The aim is to find the biaxial strain in the (0001) plane that brings the in-plane stress of ScGa2InO6 (R3) to -5.492 GPa, within 0.500 GPa. We answer this with MACE-MPA-0 in MACE. The available settings are limited to -1.5, -0.75, +0.75 and +1.5 %.

At +0.75 %, the first calculation yields 2.592 GPa. The current value is too high. Since more stretching needs more tensile stress, the next run uses -0.75 % and gives -2.695 GPa. A straight line through the last two runs reaches the target at about -1.54 %. The nearest available setting is -1.5 %, which gives -5.501 GPa. This value is within the tolerance, which ends the search.